Calculations with PET-OMat-S in UPET were used to find the biaxial strain in the (0001) plane at which the volume per atom of HgAs2O6 (P-31m) came to 12.282 Å³, to within 0.020 Å³. Runs were available for 0, +0.75, +1.5 and +2.25 %, and only for these.

The search began at 0 %, which gave 12.081 Å³. It is known that stretching a crystal usually gives it more volume. With the value too low, +1.5 % was chosen next and gave 12.288 Å³.

This was within the tolerance, and the search ended after two runs. Interpolated between the runs, exactly 12.282 Å³ would have been reached at about +1.457 %.